## Searching crystals with the wurtzite structure for a given shear modulus

The question addressed here is which of 13 crystals with the wurtzite structure reaches a shear modulus of 12.26 GPa, allowing a deviation of 1.00 GPa. Candidates were calculated singly with SevenNet-0 in SevenNet 0.13.0. The following table lists the volume per atom of each candidate, taken from earlier calculations.

\begin{tabular}{lr}
\hline
candidate & volume per atom (Å³) \\
\hline
InN & 16.08 \\
InSb & 36.55 \\
CdO & 17.03 \\
CuO & 11.64 \\
BeSe & 17.50 \\
ZnSe & 23.70 \\
BeTe & 22.80 \\
AlP & 20.83 \\
InP & 26.35 \\
GaAs & 23.81 \\
CdSe & 29.97 \\
ZnO & 12.41 \\
WN & 11.95 \\
\hline
\end{tabular}

For crystals with the wurtzite structure, earlier results indicate that the shear modulus is mostly lower where the volume per atom is larger. The choice of candidates follows this tendency.

For CdO, the first candidate, the calculated shear modulus is 18.34 GPa. As the result exceeds the target, the search moves to a larger volume per atom. The next candidate, AlP (20.83 Å³), yields 31.83 GPa. With AlP, the result departed from the target despite the rule of thumb. Other factors besides the volume per atom evidently play a part, and the search goes on. The next candidate is InSb, selected for its larger volume per atom of 36.55 Å³, since the previous value was too high. Its result is 12.79 GPa. This is the crystal that was looked for, and the search concludes after three runs.